Which of the crystals of space group P3m1 has the wanted effective hole mass

Using LDA in FLEUR MaX-R8.1, we calculate the effective hole mass of 9 crystals of space group P3m1 one at a time until one lies within 0.020 mₑ of 0.698 mₑ. The crystal structures were relaxed with PBEsol before these calculations. Previous calculations provide the minimum direct gap of each candidate. The table lists them.

\begin{tabular}{lr}
\hline
candidate & minimum direct gap (eV) \\
\hline
ScAlInN3 & 2.136 \\
Al3GaAs2P2 & 1.221 \\
YAlInN3 & 1.874 \\
MgZnSe2 & 1.457 \\
MgHgS2 & 0.630 \\
LaAlInN3 & 0.634 \\
YScO3 & 3.979 \\
NaLi5As2 & 1.176 \\
NaLi5Bi2 & 0.535 \\
\hline
\end{tabular}

The search is guided by earlier results for crystals of space group P3m1: where the minimum direct gap is larger, the effective hole mass is mostly larger too.

Starting with Al3GaAs2P2, we get 0.230 mₑ.

This is too low, so the next candidate has a larger minimum direct gap: YScO3, with 3.979 eV. It gives 0.888 mₑ.

Since the value is above the target, the next choice is ScAlInN3, whose minimum direct gap is smaller at 2.136 eV. The result is 0.705 mₑ.

The search ends with this crystal, which meets the target after three runs.